For Ca3P2 (P-3m1), the aim is a maximum zone-centre phonon frequency without LO shift of 273.61 cm⁻¹, within 0.40 cm⁻¹, by adjusting the strain along [11-20] under uniaxial stress. Each run is calculated with PBEsol in VASP. No settings other than -2, -1, 0, +1 and +2 % were accessible to the calculations.

The initial run at −2 % yields 280.03 cm⁻¹.
The value from the first run, made at an extreme setting, exceeds the target. With the search thus confined to one side, −1 % follows and gives 277.47 cm⁻¹.
The step moved toward the target without reaching it. Going further, to +1 %, gives 272.40 cm⁻¹.
The results at −1 % and +1 % bracket the target. A run at 0 %, between the two, gives 274.63 cm⁻¹.
The search ends without a match. The settings 0 % and +1 % are neighbours whose results bracket the target of 273.61 cm⁻¹, though both miss the tolerance. The closest result is that of 0 %, at 274.63 cm⁻¹, and a linear estimate puts the target at about +0.5 %.

All runs are collected in the table below, in chronological order.

| strain (%) | max. phonon at Γ, no LO shift (cm⁻¹) |
|---|---|
| −2 | 280.03 |
| −1 | 277.47 |
| 1 | 272.40 |
| 0 | 274.63 |